Using r2SCAN in VASP, I searched for the share of N replaced by C at which Zr7HfN8 (C2/m) has a volume per atom of 12.37 Å³, with a tolerance of 0.05 Å³. Only a fixed set of settings was available for the calculations, namely 0, 37.5, 62.5, 75 and 100 %, so the answer has to be one of these.

A first run was made at 62.5 %, and the result is 12.63 Å³. This is too high. One result is not enough to tell which way to move, so a second run was done at 37.5 %, and it gives 12.37 Å³. This lies close enough to the target of 12.37 Å³, and the search was therefore stopped after two runs.